**Minimum optical phonon frequency across crystals of three elements: locating a target value**

Among 15 crystals of three elements, we seek one whose minimum optical phonon frequency is 69.37 cm⁻¹ within 4.00 cm⁻¹, calculating candidates one by one with PET-OMat-S in UPET.

The following table collects the bulk modulus of each candidate from earlier calculations.

\begin{tabular}{lrr}
\hline
candidate & structure & bulk modulus (GPa) \\
\hline
HfTa3Si4 & Pm & 190 \\
TiAl2Ag & I-4m2 & 101 \\
Ti2NbN3 & P-3m1 & 270 \\
Ni2TeSe & P-3m1 & 101 \\
LaIn2N3 & P-3m1 & 140 \\
Ti3Mo2N5 & R-3m & 294 \\
MgVN2 & P6\_3/mmc & 217 \\
BaHfTe3 & Pnma & 42 \\
In4As3P & R3m & 50 \\
V2FeRu & P4/mmm & 216 \\
Al2Ni2Cu3 & R3m & 134 \\
Al3CoNi & R3m & 109 \\
CoNiMo2 & Pmmm & 238 \\
NbMoSi2 & R-3m & 141 \\
Ta6CN2 & C2/m & 252 \\
\hline
\end{tabular}

For crystals of three elements, earlier results link a higher bulk modulus with a higher minimum optical phonon frequency in most cases, which indicates where to look next.

Calculation starts with In4As3P, whose minimum optical phonon frequency comes out at 36.14 cm⁻¹.

This is too low, so a crystal with a higher bulk modulus is next: Al2Ni2Cu3, with 134 GPa. It gives 58.93 cm⁻¹.

A linear estimate from the last two results places the target near a bulk modulus of 172 GPa. The closest remaining candidate is HfTa3Si4 (190 GPa), which yields 111.56 cm⁻¹.

A straight line through the last two results puts the target at a bulk modulus of about 145 GPa. Of the remaining candidates, NbMoSi2 comes nearest with 141 GPa and gives 59.58 cm⁻¹.

After four runs, the search stops short of its aim. The accumulated results and the guiding rule place the bulk modulus of the wanted crystal between 141 GPa and 190 GPa. None of the remaining candidates lies in that interval, and the nearest value obtained was 59.58 cm⁻¹, for NbMoSi2.